Finding the shear strain between [110] and [001] that gives YZr4O10 (I4/m) a chosen mean nearest-neighbour distance

At which shear strain between [110] and [001] does the mean nearest-neighbour distance of YZr4O10 (I4/m) reach 2.2021 Å, within 0.0008 Å? Calculations with r2SCAN in VASP answer this. Calculations are available only at 0, +1.5, +3 and +4.5 %.

The first run is made at 0 %. The result is 2.2056 Å. A result that is too high at an extreme setting leaves settings on one side only. The search therefore continued with +3 %. This run gave 2.1956 Å. A straight line through the last two runs reaches the target at about +1.0 %. The nearest available setting is +1.5 %. It gives 2.2015 Å. This is within the tolerance, and the search ended.